One candidate at a time, TPSS calculations in VASP give the effective hole mass of 10 crystals that contain indium, with the aim of reaching 1.6 mₑ within 0.1 mₑ. Before these calculations, the structures were relaxed with PBEsol.

The table below collects the minimum direct gap of the candidates, as found in earlier calculations.

| candidate | structure | minimum direct gap (eV) |
|---|---|---|
| Y3AlIn2N6 | P31m | 0.991 |
| MgZn2In2O6 | R3m | 1.035 |
| Al3InO6 | R3 | 3.893 |
| ScAl2InO6 | R3 | 3.699 |
| ScAl2InO6 | P-3m1 | 3.256 |
| Sc2AlInO6 | P-6m2 | 2.904 |
| AlGa3In2N6 | P31m | 1.215 |
| Al3In2P5 | R3m | 1.773 |
| AlGa2In2P5 | Imm2 | 1.428 |
| InBSbP | R3m | 0.674 |

Among crystals that contain indium, a larger minimum direct gap has mostly gone with a larger effective hole mass in earlier results, and the search uses this as a guide. The first result is that of AlGa2In2P5: 0.2 mₑ. The result lies below the target. The next candidate therefore has a larger minimum direct gap: ScAl2InO6 (R3), at 3.699 eV, which gives 2.0 mₑ. The last two results, joined by a straight line, point to a minimum direct gap of about 3.194 eV. Running ScAl2InO6 (P-3m1) (3.256 eV), the nearest remaining, gives 1.6 mₑ. This crystal is the one that was looked for, and the search ends after three runs.